# Tuning the volume per atom of GeC (P-6m2) by varying the share of Ge replaced by Si

This section finds the share of Ge replaced by Si that gives GeC (P-6m2) a volume per atom of 11.37 Å³, within 0.08 Å³. All runs used PBEsol as implemented in VASP 6.6.1. Only 0, 16.7, 50, 83.3 and 100 % are available as settings for the runs.

Starting at 83.3 %, we obtain 11.11 Å³.

Since the result is too low, we tried 50 % to see the trend. It gives 11.52 Å³.

Neither 50 % nor 83.3 % gives a result within the tolerance, although the two settings are neighbours and the target of 11.37 Å³ lies between their results. The best result is 11.52 Å³, for 50 %. A straight line through both results reaches the target at roughly 62 %.